Crystals that contain tin: locating a crystal with a prescribed band gap

Among 10 crystals that contain tin, the aim was to find one with a band gap of 2.5 eV within 0.1 eV. The band gap was calculated for one candidate at a time with HSEsol in VASP. Before the properties were calculated, each structure had been relaxed at the HSE06 level.

The following table gives the mean atomic mass of each candidate, which was available beforehand.

| candidate | mean atomic mass (u) |
|---|---|
| ZnBeGeSnP4 (I-4) | 48.7 |
| CoSnO3 (R-3) | 45.1 |
| MgSnPbSe3 (P3m1) | 97.9 |
| ZnBeGeSnP4 (Ama2) | 48.7 |
| ZnCdCu4Sn2S8 (C2) | 57.9 |
| GeSnO3 (cubic perovskite) | 47.9 |
| Na2HgSnTe2S2 (Fmm2) | 85.6 |
| SnO2 (rutile) | 50.2 |
| GeSn4Te5 (I4) | 118.5 |
| ZnBeGeSnP4 (Aem2) | 48.7 |

The choice was guided by earlier results for crystals that contain tin, in which a higher mean atomic mass mostly went with a smaller band gap.

1. The initial candidate, GeSn4Te5, gave a band gap of 0.7 eV.
2. The next candidate, ZnCdCu4Sn2S8, was chosen for its lower mean atomic mass of 57.9 u, because the previous value was too low. It gave 1.3 eV.
3. Since the value fell short of the target, the next candidate had a lower mean atomic mass. This was CoSnO3 (45.1 u), which gave 2.5 eV.

This matched the target of 2.5 eV within the tolerance, so this crystal was the one being looked for.